Among 10 crystals of space group Cmmm, a crystal with a density of 5.0 g/cm³, within 0.3 g/cm³, is sought. Candidates are calculated one after the other with LDA in SIESTA. Known values of the mean atomic mass are available for every candidate, as listed here.

| candidate | mean atomic mass (u) |
|---|---|
| TaNbO4 | 56.3 |
| KTaO3 | 53.6 |
| MnW | 119.4 |
| HfTi2N | 72.1 |
| Nb3WO8 | 49.2 |
| VBO4 | 21.0 |
| Li6IBrCl4 | 32.5 |
| TiCo2Mo | 65.4 |
| Hf3TiC4 | 78.9 |
| Sc4AlInN6 | 33.8 |

For crystals of space group Cmmm, it is known from earlier results that a higher mean atomic mass mostly goes with a higher density. Candidates are chosen with this in mind.

A first calculation was made for Hf3TiC4, giving 11.4 g/cm³. Since the result was too high, VBO4 was chosen next for its lower mean atomic mass of 21.0 u. A value of 4.4 g/cm³ was obtained. The linear estimate based on the last two results is a mean atomic mass of about 26.0 u. Since Li6IBrCl4, with 32.5 u, comes nearest among the remaining candidates, it was chosen, and 3.0 g/cm³ was found. The result for Li6IBrCl4 moved away from the target, against the rule of thumb, so the mean atomic mass is evidently not all that counts. The search was continued. Since the result was too low, Nb3WO8 was chosen next for its higher mean atomic mass of 49.2 u. A value of 7.2 g/cm³ was obtained. According to a straight line through the last two results, a mean atomic mass of about 40.5 u is needed. The nearest remaining candidate, Sc4AlInN6 (33.8 u), gave 5.2 g/cm³. Since this crystal meets the target, it is taken as the result of the search, which required five runs.